We run the unnamed code with PBE+D3(BJ) on VMoS4 (P-6m2) and change the biaxial strain in the (0001) plane until the volume per atom lands on 16.441 Å³, within 0.030 Å³. We can only run calculations at -2.4, -1.6, -0.8 and 0 %, so those are the settings we have to work with.

Running first at 0 %, we get 16.870 Å³.

Right now we are too high. Here the physics helps: stretching a crystal usually gives it more volume. That points us to -0.8 %, which gives 16.650 Å³.

If we draw a straight line through the last two points, it reaches the target near -1.56 %. We run the closest available setting, -1.6 %, and get 16.434 Å³.

Close enough: the result sits within the tolerance, so the search ends here.